### Picking from crystals of three elements by density

Search among 8 crystals of three elements for a density of 2.719 g/cm³, tolerance 0.200 g/cm³. Each candidate run separately with LDA in VASP.

Mean atomic mass is already known for every candidate. Listed below.

| candidate | structure | mean atomic mass (u) |
|---|---|---|
| Cr2GaC | P6_3/mmc | 46 |
| Na2SeO | P6_3mc | 35 |
| CaMg4O5 | Immm | 22 |
| ZrSi2O6 | C222 | 27 |
| Ga2AsP | R3m | 61 |
| ScInO3 | R-3 | 42 |
| HfTiO4 | P-4m2 | 48 |
| Na4BrCl3 | Pmmm | 35 |

We pick using a trend seen before in crystals of three elements. Those with a higher mean atomic mass mostly have a higher density. The trend is not assumed beyond crystals of three elements.

First calculation, Na2SeO: 3.363 g/cm³. Too high. Next comes ZrSi2O6, whose mean atomic mass is lower at 27 u. Its result is 2.656 g/cm³. This crystal is the one we wanted. Search done after two runs.